### Crystals that contain iodine screened for a prescribed elastic constant C11

From a set of 10 crystals that contain iodine, a crystal with an elastic constant C11 of 26.9 GPa, allowing a deviation of 3.0 GPa, is to be found. Each candidate is calculated individually in CP2K at the PBE level. For each candidate, the volume per atom obtained in earlier calculations is shown below.

```
candidate	structure	volume per atom (Å³)
In2ICl	P4/mmm	39.728
Cs2PtI6	Fm-3m	45.545
Tl3I2Br	P-6m2	43.310
Cs6I4O	R-3c	53.775
LaSc2S4I	P4/mmm	30.966
Pd8PI	P-4	16.927
CaZnPI	R3m	29.475
RbI	CsCl type	45.437
Cs2TeI6	Fm-3m	49.426
Cs2HfI6	Fm-3m	47.665
```

Earlier results for crystals that contain iodine show that those with a larger volume per atom mostly have a lower elastic constant C11. This is used to guide the choice of candidates.

1. The first candidate is Tl3I2Br, for which an elastic constant C11 of 17.0 GPa is obtained.
2. A smaller volume per atom is sought in the next candidate because the last result lies below the target. This leads to In2ICl, with 39.728 Å³, which gives 24.0 GPa.

This crystal is therefore accepted as the one looked for, and the search is concluded.